**Finding the biaxial strain in the (0001) plane at which SrMgSe2 (R-3m) reaches a target maximum zone-centre phonon frequency without LO shift**

At what biaxial strain in the (0001) plane does SrMgSe2 (R-3m) reach a maximum zone-centre phonon frequency without LO shift of 256.2 cm⁻¹, within 0.7 cm⁻¹? Calculations with PET-OMat-S+D3(BJ) in UPET 0.3.1 can answer that, as follows. Of all the settings one might want, only -1.5, -0.75, 0, +0.75 and +1.5 % can actually be computed.

A first run at 0 % comes out at 259.2 cm⁻¹.

Since the result is too high and a single run cannot tell the direction, I checked +1.5 % as well. The result there is 252.3 cm⁻¹.

The linear estimate from the last two runs is about +0.65 %. The nearest setting I can use is +0.75 %, and it gives 255.8 cm⁻¹.

That falls within the tolerance around the target, which ends the search.

To keep track, this table collects each run mentioned above in chronological order.

```
strain (%)	max. phonon at Γ, no LO shift (cm⁻¹)
0	259.2
1.5	252.3
0.75	255.8
```